**Mean nearest-neighbour distance among crystals of three elements**

This entry searches 10 crystals of three elements for a mean nearest-neighbour distance of 2.442 Å, allowing a deviation of 0.030 Å. Each candidate is calculated separately with SOGGA in VASP 6.6.1. As a guide, the table below gives the mean atomic mass, which is known for every candidate:

| candidate | mean atomic mass (u) |
|---|---|
| Rh2WMo (P4/mmm) | 121.4 |
| AlGaCo2 (Heusler) | 53.6 |
| MnAlRe (I4mm) | 89.4 |
| BaW2O6 (P-31m) | 66.8 |
| Cu2AgSn (Amm2) | 88.4 |
| Hf3Ti3Si4 (Amm2) | 79.1 |
| ZnCuO2 (P3m1) | 40.2 |
| Ni2Pd4Ge3 (Amm2) | 84.6 |
| LaScO3 (P-6m2) | 46.4 |
| Nb5VNi2 (P-4m2) | 79.1 |

The selection is guided by a trend found earlier for crystals of three elements: those with a higher mean atomic mass tend to have a larger mean nearest-neighbour distance. For ZnCuO2, the first candidate, the calculation yields 1.937 Å. Being too low, this result points to a crystal with a higher mean atomic mass. The choice falls on Cu2AgSn (88.4 u), which yields 2.682 Å. The last two results, joined by a straight line, suggest a mean atomic mass of about 72.9 u. Among the candidates not yet calculated, BaW2O6 (66.8 u) is closest. It gives 2.047 Å. Since the value is too low, Ni2Pd4Ge3 is calculated next, its mean atomic mass (84.6 u) being higher. The result is 2.464 Å. The search thus ends with this crystal, whose value matches the target of 2.442 Å within the tolerance.